Which biaxial strain in the (001) plane gives HfTi2VO8 (P-4m2) the wanted density

The aim was to find the biaxial strain in the (001) plane at which the density of HfTi2VO8 (P-4m2) reached 5.26 g/cm³, within 0.01 g/cm³. Calculations with PBEsol in VASP 6.6.1 were used. Runs were possible only at 0, +1.2, +2.4 and +3.6 %.

A first calculation at 0 % returned 5.35 g/cm³. It is known that stretching a crystal usually lowers its density. Because the current value was too high, +2.4 % was chosen next. It gave 5.26 g/cm³. As this lay within the tolerance, the search stopped here, having used two runs.